Finding the biaxial strain in the (11-20) plane at which InBSb2 (P3m1) reaches a wanted strain normal to the plane

Using VASP 6.6.1 with PBEsol, we search for the biaxial strain in the (11-20) plane at which the strain normal to the plane of InBSb2 (P3m1) equals -0.8 %, allowing 0.2 %. Runs can be performed at -1.6, -0.8, +0.8 and +1.6 %, but not at any intermediate setting.

Our first run is at +1.6 % and gives -1.7 %. So far the value is too low. We know that a crystal that is stretched in a plane usually gets thinner across it, so the search continues with +0.8 % and obtains -0.9 %. This lies within the tolerance, which completes the search.